Screening crystals that contain nickel by maximum zone-centre phonon frequency without LO shift

Which of 10 crystals that contain nickel has a maximum zone-centre phonon frequency without LO shift of 163.11 cm⁻¹, within 10.00 cm⁻¹? Each candidate is calculated in turn. The calculations use MACE-MPA-0 in MACE.

Earlier calculations give the mean nearest-neighbour distance of each candidate. The table lists them.

| candidate | mean nearest-neighbour distance (Å) |
|---|---|
| NiPdBi2 (P-3m1) | 2.749 |
| Fe4Ni (I4/m) | 2.471 |
| YNi3 (Cu3Au type) | 2.738 |
| Al3CoNi (Imm2) | 2.397 |
| Mn2NiSnO6 (R3) | 1.997 |
| NiCuPt (half-Heusler) | 2.443 |
| Fe2Ni9Pt (Cmmm) | 2.482 |
| Fe8Co7Ni (P4/mmm) | 2.470 |
| Co2Ni9Pt (P4/mmm) | 2.490 |
| Fe2NiB3 (Cmcm) | 1.953 |

Among crystals that contain nickel, a larger mean nearest-neighbour distance mostly goes with a lower maximum zone-centre phonon frequency without LO shift. Earlier results show this. The choice of candidate follows from it.

1. A first calculation for Fe8Co7Ni gives 264.78 cm⁻¹.
2. The result is above the target. So a crystal with a larger mean nearest-neighbour distance comes next: YNi3, at 2.738 Å. It yields 224.05 cm⁻¹.
3. That is too high. The next candidate has a larger mean nearest-neighbour distance. It is NiPdBi2, with a mean nearest-neighbour distance of 2.749 Å. It gives 161.32 cm⁻¹.

This crystal is the one sought. The search ends.